The aim is to find, among 14 crystals that contain zinc, one whose band gap is 2.42 eV to within 0.10 eV. Each candidate is calculated in turn with HSE06@PBE, using GPAW. The crystal structures used here had been relaxed beforehand with PBE. We already have the mean atomic mass for all candidates, as listed below.

| candidate | mean atomic mass (u) |
|---|---|
| Mg3ZnO4 (Imm2) | 25.29 |
| Mg3ZnSi2Sn2N8 (C2) | 34.00 |
| Mg3ZnO4 (Pmmm) | 25.29 |
| ZnCdSn2PbSe5 (Cm) | 101.73 |
| CdZnS2 (P-4m2) | 60.48 |
| ZnO (zinc blende) | 40.69 |
| Mg2Zn2Cd2SO5 (Cm) | 43.02 |
| ZnCd3Te2S2 (Pm) | 90.24 |
| MgZnCdHgTe4 (I-4) | 114.14 |
| ZnCdSn2O4 (Pm) | 59.90 |
| Ca3ZnF8 (Cmmm) | 28.13 |
| MgZnCd2S2O2 (Amm2) | 51.33 |
| Zn4Te3Se (P3m1) | 90.41 |
| Ca4ZnO5 (I4/m) | 30.57 |

For crystals that contain zinc, earlier calculations suggest that the mean atomic mass and the band gap tend to move in opposite directions: a higher mean atomic mass mostly means a smaller band gap. That guides which candidate to try.

To start, we calculate Mg3ZnO4 (Pmmm) and get 4.65 eV.

Being too high, this points towards a higher mean atomic mass. The candidate CdZnS2, with a mean atomic mass of 60.48 u, gives 2.35 eV.

With that, the crystal we were after is found, after two runs.